Question: which of 8 crystals that contain hafnium has an effective hole mass of 0.54 mₑ, within 0.02 mₑ? We calculate the effective hole mass one candidate at a time, using r2SCAN+D3(BJ) in GPAW.

The table below shows the minimum direct gap for each candidate. These values come from earlier calculations.

```
candidate   structure  minimum direct gap (eV)
Hf2SnS6          C2/m                     1.71
HfTiS4           P2/m                     0.71
ZrHfTi2S8        P2/m                     0.55
HfSn2S6         P-3m1                     2.03
ZrHfSn2S8          Pm                     1.59
Zr2HfSe3S3       P3m1                     1.54
HfPtSe2S2          Pm                     0.97
ZrHfS4           C2/m                     1.22
```

Among crystals that contain hafnium, a larger minimum direct gap mostly goes with a larger effective hole mass. This comes from earlier results. It helps us pick the next candidate.

The search begins with Zr2HfSe3S3, which gives 0.33 mₑ.

This is too low. So we pick a crystal with a larger minimum direct gap: HfSn2S6, at 2.03 eV. It gives 1.05 mₑ.

A straight line through the last two points hits the target near a minimum direct gap of 1.68 eV. The best remaining match is Hf2SnS6, at 1.71 eV. Its result is 0.93 mₑ.

Above target. The next choice is ZrHfSn2S8, with a smaller minimum direct gap of 1.59 eV. Its result is 0.78 mₑ.

Result: no match found. The search rule and the data so far put the minimum direct gap of the wanted crystal between 1.54 eV and 1.59 eV. Every remaining candidate falls outside that range. Closest result: Zr2HfSe3S3, 0.33 mₑ.